We calculate the mean nearest-neighbour distance of 11 crystals of space group F-43m one after the other with PBE in VASP, until a value lies within 0.0300 Å of 2.0785 Å. The mean atomic mass of each candidate, known beforehand, is listed here.

| candidate | mean atomic mass (u) |
|---|---|
| CeYAl4 | 56.16 |
| InAuPtSn | 156.40 |
| SrDyCdSbO6 | 58.03 |
| CsRbGeF6 | 45.00 |
| GaAg2Pt | 120.14 |
| SrLaNbZnO6 | 48.08 |
| MgScTlAg | 95.38 |
| ZnBe4Cu | 27.50 |
| MgSc4ZnO8 | 28.39 |
| BaNaZrBiO6 | 55.65 |
| CaLiAlAu | 67.74 |

Within crystals of space group F-43m, earlier results link a higher mean atomic mass to a larger mean nearest-neighbour distance in most cases. Candidates are chosen with this in mind. First, SrLaNbZnO6 is calculated. Its mean nearest-neighbour distance is 2.1564 Å. That is too high, so a crystal with a lower mean atomic mass comes next: MgSc4ZnO8, with a mean atomic mass of 28.39 u. It gives 2.0691 Å. Result: MgSc4ZnO8, with 2.0691 Å, meets the target of 2.0785 Å.